Our target is a density of 6.77 g/cm³ for Ba2ScTaO6 (P4/mmm), with a tolerance of 0.01 g/cm³. The quantity to vary is the biaxial strain in the (110) plane. Calculations are done with PBE in VASP. Runs are possible only at the settings 0, +0.5, +1 and +1.5 %.

Start with a run at 0 %. This gives 6.87 g/cm³. The value so far is too high. We know that stretching a crystal usually lowers its density. This tells us which side to search. The next setting is +0.5 %, and it gives 6.82 g/cm³. We draw a straight line through the last two results. It meets the target near +1.00 %. We run at +1 %, the closest setting, and get 6.77 g/cm³. The tolerance is met. The search took three runs.